Using GFN1-xTB in tblite, we search for the pressure at which the volume per atom of Si3GeC6 (R3m) equals 10.557 Å³, give or take 0.007 Å³. Calculations are available only at 0, 0.5, 1 and 1.5 GPa, so the answer has to be one of these settings.

At 0 GPa, the starting point, the result is 10.652 Å³.
The value so far is too high. Since pressure lowers the volume per atom, the next setting to try is 0.5 GPa, which gives 10.601 Å³.
Fitting a straight line to the last two runs puts the target at about 0.93 GPa. We take 1 GPa, as close as we can get, and find 10.553 Å³.
We have thus reached 10.557 Å³ within the tolerance, and the search finishes here.